### Search over strain along [010] under uniaxial stress for a chosen density of W4Te3Se5 (Cm)

This section searches for the strain along [010] under uniaxial stress at which W4Te3Se5 (Cm) has a density of 9.107 g/cm³, within 0.010 g/cm³. The runs use rev-vdW-DF2 in VASP. At present, the runs are limited to 0, +1.2, +2.4 and +3.6 %.

First, at +2.4 %: 9.165 g/cm³. It is known that stretching a crystal usually lowers its density. With the current value too high, the next setting is +3.6 %, and it gives 9.105 g/cm³. With the target of 9.107 g/cm³ met within the tolerance, the search ends.